This entry records a search among 9 crystals that contain gallium for one with a band gap of 1.2 eV, within 0.1 eV. Candidates are calculated one after another with PBE, using VASP.

For each candidate, the mean atomic mass is known in advance:

| candidate | structure | mean atomic mass (u) |
|---|---|---|
| AlGaIn2Se6 | Cm | 80 |
| YAlGa2O6 | R3 | 35 |
| GaPb3PO7 | P6_3mc | 70 |
| Sc3Al2Ga2InO12 | R3 | 32 |
| Ga3InSb4 | R3m | 101 |
| GaCu6Sn | P-3m1 | 71 |
| K2GaAgF6 | Fm-3m | 37 |
| BaGa5 | P6/mmm | 81 |
| Ga4AsP3 | P-4m2 | 56 |

Candidates are picked using a trend seen in earlier results for crystals that contain gallium, where a higher mean atomic mass mostly goes with a smaller band gap.

Sc3Al2Ga2InO12 is tried first and gives 3.7 eV. As the result is too high, the search moves to a higher mean atomic mass, choosing GaCu6Sn (71 u). This gives 0.0 eV. A linear estimate from the last two results points to a mean atomic mass of roughly 58 u. The closest remaining candidate is Ga4AsP3, at 56 u, which gives 1.2 eV. This crystal is therefore the one that was looked for, and no further candidates need checking.